Searching crystals of space group C2 for a chosen mean nearest-neighbour distance

This page tracks a search among 8 crystals of space group C2. The goal is a mean nearest-neighbour distance of 2.48 Å, give or take 0.03 Å. Candidates are calculated one by one with PBEsol in GPAW. For all candidates, the mean atomic mass is known in advance:

| candidate | mean atomic mass (u) |
|---|---|
| Al2In2Se3S3 | 62 |
| LuYSi2O7 | 39 |
| TaInAs | 124 |
| WGe3O8 | 44 |
| ZnGe2SnO7 | 40 |
| Nb6As5P | 80 |
| ZrHf2Si2GeN8 | 49 |
| Zn4Ge2SnPbAs8 | 83 |

Earlier results for crystals of space group C2 show a trend. Those with a higher mean atomic mass mostly have a larger mean nearest-neighbour distance. We use this to guide the choice.

First up is Nb6As5P, with a mean nearest-neighbour distance of 2.57 Å. Too high. We move to a lower mean atomic mass and try Al2In2Se3S3 (62 u). The result is 2.47 Å. The result is close enough to the target. So this crystal is the one we wanted.